Biaxial strain in its plane needed to reach a target film height in VRhGeSnTe6 (single layer)

The task is to find the biaxial strain in its plane at which VRhGeSnTe6 (single layer) has a film height of 3.183 Å, to within 0.010 Å. The calculations use PBE in GPAW. The data set covers the settings 0, +1.2, +2.4 and +4.8 % and no others.

We begin at 0 %, where the calculation gives 3.379 Å. The search began at one boundary of the settings, where the value proved too high. Moving to the only side left, it tries +1.2 % and finds 3.326 Å. From the last two runs, a linear estimate places the target at roughly +4.4 %. The next run is at +4.8 %, the closest available setting, and yields 3.177 Å. That result is close enough to the target of 3.183 Å, and no further runs are needed.